### A search among crystals with the rock-salt structure for a target elastic constant C12

The aim is to identify which of 12 crystals with the rock-salt structure has an elastic constant C12 of 160.1 GPa, to within 5.0 GPa. The elastic constant C12 is calculated with SevenNet-l3i5 in SevenNet, one candidate at a time.

For each candidate, the mean nearest-neighbour distance has been determined in previous calculations, as summarised in the table below.

\begin{tabular}{lr}
\hline
candidate & mean nearest-neighbour distance (Å) \\
\hline
ZnS & 2.56 \\
ThSe & 2.97 \\
TaC & 2.24 \\
GdAs & 2.95 \\
ErS & 2.73 \\
CuO & 2.12 \\
NbAs & 2.63 \\
SnSe & 3.03 \\
LuN & 2.38 \\
LaSe & 3.05 \\
ThS & 2.86 \\
InC & 2.42 \\
\hline
\end{tabular}

The choice of candidates draws on earlier results for crystals with the rock-salt structure, which indicate that a larger mean nearest-neighbour distance mostly goes together with a lower elastic constant C12. As the first candidate, NbAs is calculated, yielding an elastic constant C12 of 29.1 GPa. The result is below the target, which points to a crystal with a smaller mean nearest-neighbour distance. For CuO, with a mean nearest-neighbour distance of 2.12 Å, the value obtained is 162.4 GPa. The result matches the target of 160.1 GPa within the tolerance, so this crystal is identified as the one sought.